**Tuning the maximum zone-centre phonon frequency without LO shift of Cs2LiSbI6 (Fm-3m) by pressure**

The question addressed here is what pressure gives Cs2LiSbI6 (Fm-3m) a maximum zone-centre phonon frequency without LO shift of 330.2 cm⁻¹, allowing a deviation of 10.0 cm⁻¹. It is answered by calculations with PET-OMAD-S in UPET. Results can be obtained at 0, 1.5, 3 and 6 GPa, but not at intermediate or further settings.

A first calculation at 0 GPa gives a value of 196.6 cm⁻¹. With the first run at the outermost setting and its value too low, only settings on the opposite side are left to consider. The next run, at 1.5 GPa, gives 250.1 cm⁻¹. According to a straight line through the last two values, the target should be met at roughly 3.7 GPa. The run at 3 GPa, the nearest setting available, gives 290.4 cm⁻¹. Continuing beyond the last setting to 6 GPa gives 352.6 cm⁻¹, as the previous step had not gone far enough. The results for 3 GPa and 6 GPa, which are neighbours among the available settings, lie on opposite sides of 330.2 cm⁻¹, and neither is within the tolerance. The closest result is that of 6 GPa, namely 352.6 cm⁻¹. Drawing a straight line between the two results, the target is met at about 4.9 GPa.